Among 10 crystals that contain tin, the crystal with a band gap of 1.515 eV, within 0.060 eV, was searched for by calculating candidates individually with HSE06 in VASP. The geometries were taken from earlier relaxations performed with PBE+D3(BJ). The following table gives the known mean atomic mass of each candidate.

```
candidate          mean atomic mass (u)
TiSnSe4 (P2/m)                       80
PtSn3Te8 (C2/m)                     131
Sn2SeS3 (P2_1/m)                     69
TiSn3Se5S3 (P3m1)                    75
CdCu2SnSe4 (C2)                      84
Sn4Se7S (Pm)                         88
Mo3SnSe3S5 (P3m1)                    67
Sn4SeS7 (Pm)                         65
Sn5Se9S (P3m1)                       89
HfSn4S10 (C2/m)                      65
```

Earlier data for crystals that contain tin suggest that the mean atomic mass and the band gap vary in opposite directions: where the mean atomic mass is higher, the band gap is mostly smaller. The choice of candidates followed this pattern. The search started with CdCu2SnSe4, yielding 0.000 eV. With the result below the target, the search moved to Sn4SeS7, whose mean atomic mass is lower at 65 u, and obtained 1.895 eV. A straight line through the last two results places the target at a mean atomic mass of about 69 u. Of the remaining candidates, Sn2SeS3 (69 u) comes closest, and it gave 1.526 eV. This crystal thus satisfies the target of 1.515 eV and concludes the search.